The task is to find the strain along [001] under uniaxial stress that gives Ta2W2Mo (Fmm2) a volume per atom of 16.432 Å³. The result may differ from the target by 0.007 Å³. Each run uses EAM in LAMMPS. The only settings that can be computed are -2.4, -1.6, -0.8 and 0 %.

The first run is at −0.8 %. It gives 16.531 Å³. The current value is too high. From physics, stretching a crystal usually gives it more volume. The search therefore moves to −1.6 %. This run gives 16.483 Å³. A straight line through the two latest runs suggests about −2.45 %. The run is made at −2.4 %, the closest available setting. It gives 16.437 Å³. This value is close enough to 16.432 Å³. The search ends after three runs.